The question is which biaxial strain in the (001) plane brings the band gap of GaIn3P4 (Cm) to 0.444 eV, within 0.008 eV. It is answered with PBE in VASP. The data set covers -1.5, -0.75, 0, +0.75 and +1.5 % and no other settings.

Run 1 is at +1.5 %. The result is 0.364 eV. At the end setting of the first run, the value was too low. So the search can only move one way. +0.75 % comes next, with a result of 0.448 eV. This matches the target of 0.444 eV within the tolerance. The search stops after two runs. The runs can be interpolated. This puts exactly 0.444 eV at about +0.786 %.